## A search of films that contain yttrium for a given ionisation energy

Among 16 films that contain yttrium, one with an ionisation energy of 2.886 eV, within 0.200 eV, is sought. Calculations use r2SCAN in the unnamed code, one candidate per run. Earlier calculations provide the following band gaps for the candidates.

```
candidate         crystal structure                    film  band gap (eV)
YTaO4(100)                     P2_1                   5.1 Å            3.5
YSc2Cu3O6(11-20)                  –  10 Å, Y at the surface            2.1
PaYO4(110)                 I4_1/amd                   5.7 Å            3.3
Y4ScAs5(100)                   I4/m                   9.0 Å            0.2
LaYO3(001)                     C2/m                  22.9 Å            4.0
Y2ZnNiO6(11-20)                 R-3                   5.4 Å            0.7
YAl2N3(100)                  P2_1/m                  11.1 Å            0.2
YCN(010)                       C2/m                   5.6 Å            0.4
Lu2YN3(010)                    Immm                   4.8 Å            0.9
YS2(010)                       C2/m                   8.5 Å            2.2
Y2Sc3In5N10(010)                  –   8 Å, Y at the surface            0.2
KYS2(11-20)                    R-3m                   6.1 Å            2.2
Y2ScGaN4(11-20)                 R3m                   6.6 Å            1.6
YAlO3(11-20)                   R-3c                   8.0 Å            4.6
YSc2In2N5(010)                 Imm2                   9.2 Å            1.4
YNbO4(010)                     C2/c                  10.9 Å            3.9
```

Earlier results for films that contain yttrium show that those with a larger band gap mostly have a higher ionisation energy. This guides the choice of the next candidate.

First run: YAlO3(11-20), giving 6.708 eV. Lu2YN3(010) follows, chosen for its smaller band gap of 0.9 eV. Result: 2.947 eV. The target is met within the tolerance, and this crystal ends the search.